Selecting from crystals that contain vanadium by density of states near the Fermi level

Using PBE in VASP, the density of states near the Fermi level is calculated for candidates from 11 crystals that contain vanadium in turn until one lies within 0.040 states/eV per atom of 0.624 states/eV per atom.

The following values of the mean nearest-neighbour distance come from earlier calculations on the candidates.

| candidate | structure | mean nearest-neighbour distance (Å) |
|---|---|---|
| VNiIr2Si4 | P4/mmm | 2.522 |
| VWN2 | P6_3/mmc | 2.105 |
| Ti2V3Mo3 | Pmm2 | 2.617 |
| ZrTi2VSi4 | Pmmm | 2.590 |
| TiVGe2 | Pmmm | 2.593 |
| VSnPbC | P3m1 | 2.237 |
| VMnO4 | Cmmm | 1.908 |
| Zr2TiVC4 | Pmmm | 2.235 |
| TiVCo2 | Pmm2 | 2.500 |
| Zr2VMoN4 | P4mm | 2.125 |
| VMoP2 | P-6m2 | 2.426 |

To steer the search, the trend from earlier results for crystals that contain vanadium is used. Where the mean nearest-neighbour distance is larger, the density of states near the Fermi level is mostly higher as well.

The first candidate is VWN2, with a density of states near the Fermi level of 0.278 states/eV per atom. The value falls short of the target, so the search moves to a larger mean nearest-neighbour distance. VMoP2, at 2.426 Å, gives 0.792 states/eV per atom. Fitting a straight line to the last two points gives a target mean nearest-neighbour distance near 2.321 Å. VSnPbC, with 2.237 Å, is the nearest candidate left and gives 0.804 states/eV per atom. Contrary to the expected trend, VSnPbC moved the value away from the target. The mean nearest-neighbour distance is therefore not the only factor, and the search goes on. Since the value is above the target, a crystal with a smaller mean nearest-neighbour distance is chosen next. This is Zr2VMoN4 (2.125 Å), which gives 0.645 states/eV per atom. With this result the target of 0.624 states/eV per atom is met, and the search stops after four runs.